# Finding the biaxial strain in the (0001) plane at which In2SeS (P-6m2) reaches the wanted density

Using SevenNet-l3i5+D3(BJ) in SevenNet, we search for the biaxial strain in the (0001) plane at which the density of In2SeS (P-6m2) equals 5.001 g/cm³ within 0.010 g/cm³. Only the settings -1.6, -0.8, 0, +0.8 and +1.6 % are available for runs.

The first run, at -1.6 %, gives 5.140 g/cm³. So far the result is too high, and stretching a crystal usually lowers its density. The search therefore moves to 0 %, giving 5.034 g/cm³. A straight line through the last two runs reaches the target at about +0.50 %. The nearest available setting, +0.8 %, gives 4.983 g/cm³. The search ends without a match. Between the neighbouring settings 0 % and +0.8 % the result crosses 5.001 g/cm³, but neither falls within tolerance. +0.8 % comes closest, with 4.983 g/cm³, and a straight line between the two gives about +0.52 %.